Finding the biaxial strain in the (010) plane that gives NbZn2BiN4 (Pm) a wanted volume per atom

Using PBEsol in VASP 6.6.1, the volume per atom of NbZn2BiN4 (Pm) is calculated at several values of the biaxial strain in the (010) plane until it comes to 13.38 Å³, within 0.03 Å³. Possible runs are restricted to the settings -1.5, -0.75, 0, +0.75 and +1.5 %.

We start at 0 % and obtain 13.11 Å³. The value so far is too low. Since stretching a crystal usually gives it more volume, the next setting should lie on the side that corrects this, so the next run uses +0.75 %. It gives 13.25 Å³. From the last two results, a straight line meets the target at roughly +1.45 %. The run at +1.5 %, the closest available, gives 13.40 Å³. That is close enough to the target 13.38 Å³, and the search ends after three runs.